Goal: find the pressure that brings the volume per atom of AsCl3 (R-3) to 22.585 Å³ within 0.600 Å³, using HSE06+D3 calculations in VASP. Runs are available only at 0, 1.5, 3 and 6 GPa.

My first setting was 0 GPa, which gives 34.376 Å³. It is known that pressure lowers the volume per atom. The value I have is too high, so I stepped to 1.5 GPa on the appropriate side and obtained 27.656 Å³. From the last two runs, a linear estimate points to about 2.6 GPa, so I chose 3 GPa as the nearest available setting. It gives 25.136 Å³.

That step went the right way but not far enough, so I moved on to 6 GPa. It gives 22.458 Å³. This value is acceptable, and I stopped the search. Exactly 22.585 Å³ would need about 5.86 GPa, interpolated between the runs.